Tuning the transverse strain of AlGa4Co5 (P4/mmm) by strain along [110] under uniaxial stress

Aim of this experiment: find the strain along [110] under uniaxial stress that brings the transverse strain of AlGa4Co5 (P4/mmm) to −0.22 % (tolerance 0.04 %). Method: r2SCAN, as implemented in the unnamed code. The runs can only be carried out at the following settings: -1.5, -0.75, +0.75 and +1.5 %.

The first run, at −0.75 %, gives 0.21 %.

Known from physics: a crystal that is stretched in one direction usually shrinks across it. With the current value too high, the search moves to +1.5 % and obtains −0.38 %.

A straight line through the last two runs reaches the target at about +0.89 %. The nearest available setting is +0.75 %, which gives −0.20 %.

The result is within the tolerance, which completes the search. In total we made three runs.